Selection of a crystal from crystals of space group P6_3mc by its maximum zone-centre phonon frequency without LO shift

Among 12 crystals of space group P6_3mc, we look for a maximum zone-centre phonon frequency without LO shift of 786.65 cm⁻¹, within 20.00 cm⁻¹, by computing one candidate at a time with PET-OMat-S in UPET.

We list the bulk modulus of all candidates, taken from earlier calculations, in the table below.

\begin{tabular}{lr}
\hline
candidate & bulk modulus (GPa) \\
\hline
TiGeC2 & 157 \\
In5C3N & 94 \\
ScGaAu & 95 \\
MoSi2C3 & 203 \\
LiFeN & 75 \\
CdCu2O3 & 110 \\
CaCuBi & 47 \\
K6ZnTe4 & 15 \\
ZnHgS2 & 58 \\
SiSn & 52 \\
TaCrAlC & 159 \\
HgZnTe2 & 38 \\
\hline
\end{tabular}

Among crystals of space group P6_3mc, earlier results indicate that the bulk modulus and the maximum zone-centre phonon frequency without LO shift mostly rise together, with a higher bulk modulus pointing to a higher maximum zone-centre phonon frequency without LO shift. This guides the search. CdCu2O3 comes first, with a calculated maximum zone-centre phonon frequency without LO shift of 480.81 cm⁻¹. To bring the value up, we move to MoSi2C3, which has a higher bulk modulus (203 GPa). Its result is 789.29 cm⁻¹. This makes it the crystal sought, and the search stops here.